The task is to find which of 11 crystals that contain magnesium has a band gap of 6.696 eV, within 0.100 eV. The band gap is calculated for one candidate at a time with LDA in GPAW. Structural relaxation was carried out separately, with r2SCAN, before the present calculations.

The candidates and their known values of the mean atomic mass are listed below.

| candidate | structure | mean atomic mass (u) |
|---|---|---|
| MgZn3Cd4O8 | Pm | 50 |
| Li3MgTl4 | P-4m2 | 108 |
| MgF2 | rutile | 21 |
| SrMgC4 | Cmmm | 27 |
| MgAl2AgAu2 | P-3m1 | 97 |
| MgCdO2 | Pm | 42 |
| MgCdHgS3 | P3m1 | 72 |
| MgSn2Pb3Se6 | P3m1 | 113 |
| MgCuP | Pnma | 40 |
| MgZnSiO4 | C2/m | 26 |
| BaMg2Pb | P4/mmm | 98 |

Earlier results for crystals that contain magnesium show that those with a higher mean atomic mass mostly have a smaller band gap. This trend guides the choice of candidates here.

For SrMgC4, the first candidate, the calculation gave 1.876 eV.

As the value is too low, the search moved to a lower mean atomic mass, choosing MgF2 (21 u). The calculation gave 6.733 eV.

The result matches the target of 6.696 eV, so this is the crystal that was looked for. The search took two runs.